# ZnNiCu2 (P4/mmm): locating the pressure that yields a chosen volume per atom

Target for this series: a volume per atom of 10.90 Å³ for ZnNiCu2 (P4/mmm), within 0.04 Å³, by adjusting the pressure. Calculations are done with PET-OMAD-S in UPET 0.3.1. No settings other than 0, 4, 8 and 12 GPa could be computed in this series.

At 0 GPa, the result was 11.40 Å³. Since the value so far is too high and pressure lowers the volume per atom, the search continued with 4 GPa. This run gave 11.13 Å³.

A straight line through the last two runs reaches the target at about 7.4 GPa. The nearest available setting, 8 GPa, gave 10.90 Å³. The result agrees with the target of 10.90 Å³ within the tolerance, so no further runs are needed. The search took three runs.